The aim is to find the strain along [0001] under uniaxial stress that brings the density of GaIn2SbAs2 (P3m1) to 5.591 g/cm³, within 0.004 g/cm³. Each run is a PBEsol calculation in VASP 6.6.1. For reference, the available settings are -1.6, -0.8, 0, +0.8 and +1.6 %, and no others.

The search starts at 0 %, with a result of 5.546 g/cm³.
So far the result is too low, and stretching a crystal usually lowers its density. The search therefore continues with −1.6 %, and the value becomes 5.590 g/cm³.
This falls within the tolerance, so the search is complete.